### Locating the biaxial strain in the (001) plane that gives ZrTiTa2Ir4Si4 (Pm) a chosen volume per atom

This brief seeks the biaxial strain in the (001) plane that brings the volume per atom of ZrTiTa2Ir4Si4 (Pm) to 14.84 Å³ within 0.03 Å³, using PBE in VASP 6.6.1. No settings other than -3, -2, -1 and 0 % are available for calculation.

Starting at 0 % gives 15.19 Å³. −1 % is chosen next because the value is too high and stretching a crystal usually gives it more volume. It gives 15.00 Å³. A linear estimate from the last two runs puts the target near −1.8 %. The closest setting available, −2 %, gives 14.83 Å³. This is within the tolerance, so the search ends.